### A crystal with a given minimum direct gap among crystals of space group C2 that contain oxygen

We search 15 crystals of space group C2 that contain oxygen for a minimum direct gap of 1.5 eV, within 0.2 eV. Each candidate is calculated in turn with PBEsol in VASP. The following table gives the formation energy of every candidate. The values come from earlier calculations.

\begin{tabular}{lr}
\hline
candidate & formation energy (eV/atom) \\
\hline
Cu5Au3O4 & -0.228 \\
Cu5Ag3O4 & -0.305 \\
Li4YVO6 & -2.525 \\
Te8O & -0.095 \\
Si4GeSnO12 & -2.423 \\
ZrSi2O6 & -2.999 \\
CdSi2SnO7 & -2.263 \\
K2BiSbO4 & -1.518 \\
Lu2TaNbO8 & -3.280 \\
V2Pb3O8 & -1.959 \\
ScGaSi2O7 & -2.839 \\
HfSiGe2O8 & -2.370 \\
Ta2Pb3O8 & -2.060 \\
Nb2Pb3O8 & -2.019 \\
BaTi2O5 & -3.208 \\
\hline
\end{tabular}

Earlier data on crystals of space group C2 that contain oxygen show a trend. A higher formation energy mostly comes with a smaller minimum direct gap.

The first candidate is ZrSi2O6. Its minimum direct gap comes out at 5.4 eV.

Too high. Next is Cu5Ag3O4, whose formation energy is higher at -0.305 eV/atom. The result is 0.3 eV.

The value is below the target, so we pick a lower formation energy. K2BiSbO4 has -1.518 eV/atom and gives 1.6 eV.

This meets the target of 1.5 eV. The search ends here.